For GeTe (single layer), we want a band gap of 1.06 eV (within 0.02 eV) and ask which biaxial strain in its plane gives it. Calculations with r2SCAN in GPAW were used to find out. The runs were limited to -1, 0, +1 and +2 %, so no other settings were available to us.

The first run, at 0 %, gives 1.00 eV.
The result is too low. With only one point the direction is unclear, so we checked -1 % as well: 0.81 eV.
The last step went the wrong way, so we tried +1 %, on the other side. It gives 1.07 eV.
That is within the tolerance, so the search stops here.

Below is a table of all the runs mentioned above, kept in the order in which they were run.

<table>
<tr><th>strain (%)</th><th>band gap (eV)</th></tr>
<tr><td>0</td><td>1.00</td></tr>
<tr><td>-1</td><td>0.81</td></tr>
<tr><td>1</td><td>1.07</td></tr>
</table>